# Target density: a search among crystals of space group F-43m

Among 12 crystals of space group F-43m, we look for one whose density lies within 0.20 g/cm³ of 5.92 g/cm³. The calculations use the unnamed code at the PBEsol level, one candidate at a time. The table below gives the known mean atomic mass of every candidate.

\begin{tabular}{lr}
\hline
candidate & mean atomic mass (u) \\
\hline
AlNiWMo & 91.37 \\
Zn4SiSnO8 & 38.31 \\
ReTeS & 115.29 \\
NbRuMo2 & 96.47 \\
TiAlWMo & 88.66 \\
Fe2PtSn & 106.37 \\
BaSrTiNbO6 & 46.17 \\
LiScAuSn & 91.89 \\
TiNiCuW & 88.49 \\
GaFe2Co & 60.09 \\
TiTaAlW & 109.91 \\
TiNiWMo & 96.59 \\
\hline
\end{tabular}

In earlier results for crystals of space group F-43m, crystals whose mean atomic mass is higher mostly have a density that is higher as well. This trend steers the search. The search starts with GaFe2Co. Its density comes out at 8.92 g/cm³. The result lies above the target. We therefore move to a lower mean atomic mass and try Zn4SiSnO8 (38.31 u), which gives 5.99 g/cm³. This is the crystal the search was looking for, so it ends here.